Using Quantum ESPRESSO 7.5 with PBEsol, we locate the strain along [0001] under uniaxial stress at which CuAuSn2 (P-3m1) reaches a mean nearest-neighbour distance of 2.6824 Å to within 0.0020 Å. The available settings are limited to 0, +1.2, +2.4 and +3.6 %.

The first run, at 0 %, gives 2.6685 Å. So far the result is too low. From physics, stretching a crystal usually moves its atoms apart. This points to +1.2 %, and the run gives 2.6835 Å. This lies within the tolerance of the target, and the search ends here.